We want to find the biaxial strain in the (001) plane at which Al2CuPt (P2/m) has a density of 9.27 g/cm³, to within 0.03 g/cm³, using PBEsol calculations in GPAW. Calculations are available only at the following settings: -3, -1.5, 0, +1.5 and +3 %.

At -3 %, the first run gives 9.56 g/cm³. The value so far is too high. Since stretching a crystal usually lowers its density, the next setting to try is 0 %, which gives 9.27 g/cm³. Since this agrees with 9.27 g/cm³ within the tolerance, the search is complete after two runs.